This section searches 9 crystals of two elements for one whose maximum zone-centre phonon frequency without LO shift is 146.91 cm⁻¹, within 10.00 cm⁻¹. Each candidate is calculated in turn with PET-OMAD-S in UPET.

The mean atomic mass of each candidate is already known and is listed below.

```
candidate  structure  mean atomic mass (u)
NbO            Pm-3m                 54.45
NiRu3          P-6m2                 90.48
HfAu          P4/nmm                187.73
WSe3          P4/nmm                105.19
SrI2        fluorite                113.81
IrMo            Pmma                144.09
SrHg       CsCl type                144.11
LiPt5         P6/mmm                163.72
CuSe        P4_2/mmc                 71.26
```

Since earlier results for crystals of two elements show that those with a higher mean atomic mass mostly have a lower maximum zone-centre phonon frequency without LO shift, the mean atomic mass of each candidate offered a guide to where its maximum zone-centre phonon frequency without LO shift would lie.

The first candidate is IrMo, and its maximum zone-centre phonon frequency without LO shift comes out as 233.11 cm⁻¹. This is too high, so a crystal with a higher mean atomic mass is next: LiPt5, whose mean atomic mass is 163.72 u. It gives 261.63 cm⁻¹. For LiPt5, the value moved away from the target. The mean atomic mass is evidently not the only factor, and the search continues. With the value too high, a candidate with a higher mean atomic mass follows. HfAu, whose mean atomic mass is 187.73 u, gives 151.73 cm⁻¹. The search ends here, as this crystal is the one that was looked for.